The task is to find the strain along [11-20] under uniaxial stress at which the density of PtSn (NiAs type) reaches 12.494 g/cm³, within 0.004 g/cm³. Calculations with PBE in the unnamed code answer this. Calculations are available only at -2, -1, 0, +1 and +2 %.

At 0 %, the first run gives 12.477 g/cm³.

A result that is too low calls for a change of setting. The change is chosen because stretching a crystal usually lowers its density. −1 % is taken next. It yields 12.491 g/cm³. The target of 12.494 g/cm³ is reached within the tolerance. The search ends after two runs.